**Finding a crystal with a given density among crystals that contain nitrogen**

Suppose we want a crystal with a density of 4.90 g/cm³, give or take 0.30 g/cm³, among 8 crystals that contain nitrogen. We calculate the density of the candidates one by one with MACE-MPA-0, using MACE. Here are the candidates with their mean atomic mass, which is known in advance.

| candidate | mean atomic mass (u) |
|---|---|
| HfTi4V2N7 (R3m) | 40.7 |
| Ga3InN4 (Pmmm) | 47.5 |
| ScIn2N3 (P-3m1) | 52.8 |
| HfN (WC type) | 96.2 |
| Hf2TaC2N (P-3m1) | 96.0 |
| Lu2Si3N4O3 (P-42_1m) | 44.9 |
| Al5Ga5C6N2 (P3m1) | 32.4 |
| Ta3Nb3CN5 (Cm) | 75.3 |

Among crystals that contain nitrogen, earlier results show that the density is mostly higher when the mean atomic mass is higher. This guided which candidate we tried.

First we calculate Hf2TaC2N, which gives 13.64 g/cm³.

We need to bring the value down, so the next crystal should have a lower mean atomic mass. We pick Al5Ga5C6N2 (32.4 u) and get 4.51 g/cm³.

From a linear estimate based on the last two results, a mean atomic mass of about 35.1 u should reach the target. The best match left is HfTi4V2N7, at 40.7 u, which gives 7.00 g/cm³.

At this point the search comes to an end. The rule and the results so far call for a mean atomic mass between 32.4 u and 40.7 u, but every candidate still untried lies outside that range. The closest value obtained was 4.51 g/cm³, for Al5Ga5C6N2.